Which of 9 crystals of space group R3m has a Debye temperature of 170 K, within 7 K? The Debye temperature is computed one candidate at a time with PBEsol in VASP.

The volume per atom of every candidate is already known from previous calculations:

```
candidate  volume per atom (Å³)
BaSrIN                     28.5
NaBiTeSe                   29.2
BiSb7                      30.7
BiSb                       32.3
Al3GaAs3P                  22.2
HfNbC                      14.8
GaAl3As4                   22.9
ZnCd3Te3S                  30.0
MgZn2CdO4                  12.8
```

The choice uses a trend from earlier results for crystals of space group R3m: where the volume per atom is larger, the Debye temperature is mostly lower.

First candidate HfNbC, result 303 K. Too high. A larger volume per atom should help, so GaAl3As4 (22.9 Å³) comes next and yields 366 K. GaAl3As4 breaks the rule of thumb and moves away from the target. The volume per atom isn't everything. Since the value is too high, the next candidate is BiSb, whose volume per atom is larger (32.3 Å³). Result: 171 K. So this one matches 170 K, and the search ends here.